Problem: 10 crystals that contain barium are candidates for a density of states near the Fermi level of 0.29 states/eV per atom, within 0.02 states/eV per atom. We calculate them one by one with PBE in FLEUR MaX-R8.1. Structures: relaxed with PBEsol before the calculations reported here. Known beforehand is the mean atomic mass of every candidate:

\begin{tabular}{lr}
\hline
candidate & mean atomic mass (u) \\
\hline
BaHgBi (P-6m2) & 182.3 \\
BaAlAg2 (R-3m) & 95.0 \\
Ba2CoHgO4 (P4/mmm) & 74.8 \\
BaAlPt (P-6m2) & 119.8 \\
BaAg2Pb (R-3m) & 140.1 \\
BaMnPF (P4/nmm) & 60.6 \\
BaLaSi4 (P2/m) & 64.8 \\
BaFeO3 (cubic perovskite) & 48.2 \\
BaNa2BrN (P4/mmm) & 55.4 \\
BaNbPt4 (F-43m) & 168.4 \\
\hline
\end{tabular}

Earlier results for crystals that contain barium show that a higher mean atomic mass mostly goes with a higher density of states near the Fermi level. This guides the choice.

1. The search begins with Ba2CoHgO4, giving 0.37 states/eV per atom.
2. The result is above the target, so we move to a lower mean atomic mass and take BaMnPF, at 60.6 u. Result: 0.60 states/eV per atom.
3. The value for BaMnPF is further off than before, against the rule of thumb. Mean atomic mass is not all that matters, and the search continues. To bring the value down, we choose a lower mean atomic mass. BaFeO3 has 48.2 u and gives 0.23 states/eV per atom.
4. The last two results, on a straight line, meet the target at a mean atomic mass of about 50.2 u. Nearest among those left: BaNa2BrN, 55.4 u, giving 0.30 states/eV per atom.

The search ends here: this crystal is the one sought, after four runs.